Search over biaxial strain in the (001) plane for a target band gap of Zn2Cd3Hg3Se8 (Cmm2)

At which biaxial strain in the (001) plane does the band gap of Zn2Cd3Hg3Se8 (Cmm2) come to 0.37 eV, within 0.01 eV? I used r2SCAN calculations in the unnamed code to find out. Calculations are possible at 0, +0.8, +1.6 and +2.4 % only, and at no other setting.

A first calculation at 0 % gives 0.48 eV. The first run was at an extreme setting and gave a value that was too high. Only settings on one side of it remain, so I continued with +1.6 %, which gives 0.41 eV.

A straight line through the last two runs reaches the target at about +2.51 %. The nearest setting available is +2.4 %, which gives 0.36 eV. The result meets the target of 0.37 eV within the tolerance, so the search ends after three runs.